### Screening crystals of space group R3m by band gap

Our aim is a crystal with a band gap of 1.544 eV, within 0.030 eV, among 13 crystals of space group R3m. We calculate candidates one after the other with HSE06@PBE in GPAW. The crystal structures come from an earlier relaxation with r2SCAN+D3(BJ).

For every candidate, the mean atomic mass is known in advance. The table lists it.

```
candidate  mean atomic mass (u)
MgZnBrN                      46
HgPbS2                      118
InS                          73
HfSeS                        97
MoTeSe                      101
W2Se3S                      106
Al2TeSe                      65
HgPbTe2                     166
MoS2                         53
Mo4Se7S                      81
InSe                         97
AgBiPCl                      96
GaTe                         99
```

Earlier results for crystals of space group R3m show that those with a higher mean atomic mass mostly have a smaller band gap, and this guides the choice.

Our first calculation, for AgBiPCl, yields a band gap of 1.048 eV. Too low. We therefore turn to Al2TeSe, whose mean atomic mass is lower at 65 u, and obtain 1.544 eV. This crystal meets the criterion, and the search closes.